Among 16 crystals that contain barium, we want one with a band gap of 2.21 eV, give or take 0.10 eV. The calculations use PW91 in VASP 6.6.1 and treat one candidate per run. The following table gives the formation energy for each candidate, as obtained in earlier calculations.

| candidate | formation energy (eV/atom) |
|---|---|
| BaCaRu2O6 (Fm-3m) | −1.801 |
| BaHf2SnO6 (P4/mmm) | −2.997 |
| Ba3SrNb2O9 (P-3m1) | −3.026 |
| Ba2NbRuO6 (Fm-3m) | −2.541 |
| Ba3SrTa2O9 (P-3m1) | −3.097 |
| BaCaHf2O6 (P4/mmm) | −3.415 |
| BaHf2PbO6 (P4/mmm) | −3.061 |
| Ba2TiSiO6 (Fm-3m) | −2.952 |
| BaSnB2O6 (R-3) | −2.502 |
| BaTiO3 (Amm2) | −3.209 |
| BaSnCO (P3m1) | −0.679 |
| BaGeCO (P3m1) | −0.609 |
| Ba2LaRuO6 (R-3) | −2.463 |
| BaSrTiSnO6 (Pmmm) | −2.728 |
| Ba2ZrHfO6 (Fm-3m) | −3.429 |
| Ba2ScNbO6 (P4/mmm) | −3.108 |

Among crystals that contain barium, a higher formation energy has mostly gone with a smaller band gap in earlier results, and the search uses this to choose the next candidate.

We start with Ba3SrNb2O9, which gives 3.00 eV. The target lies below this result, so the search continues with Ba2NbRuO6, which has a higher formation energy of −2.541 eV/atom. It yields 0.00 eV. Drawing a straight line through the last two results, we expect the target near a formation energy of −2.898 eV/atom. The closest remaining candidate is Ba2TiSiO6 at −2.952 eV/atom, which gives 2.23 eV. That settles it after three runs: this crystal is the one we were looking for.